## Searching crystals of space group Pmm2 for a chosen shear modulus

Task: among 11 crystals of space group Pmm2, find one whose shear modulus is 201 GPa, within 6 GPa. The shear modulus comes from PBEsol calculations in VASP, done one at a time. Previous calculations provide the mean nearest-neighbour distance for all candidates:

| candidate | mean nearest-neighbour distance (Å) |
|---|---|
| AlBSbAs | 2.286 |
| PtRuW2 | 2.721 |
| ZnCdTeSe | 2.564 |
| AlGaIn2Bi2As2 | 2.611 |
| Mg2Cd4Te5Se | 2.760 |
| Ga4SbAsP2 | 2.420 |
| Ta2WMoP4 | 2.465 |
| AlCuSeS | 2.300 |
| VWC2 | 2.137 |
| MgZnCd2Te4 | 2.715 |
| GaB3SbAs3 | 2.173 |

Previous results for crystals of space group Pmm2 suggest a link: a larger mean nearest-neighbour distance mostly comes with a lower shear modulus. The choice of candidates follows this. The search starts with AlBSbAs, which gives 48 GPa. The result is below the target. A crystal with a smaller mean nearest-neighbour distance is next, VWC2 at 2.137 Å, and it gives 202 GPa. This is the crystal the search was aiming for.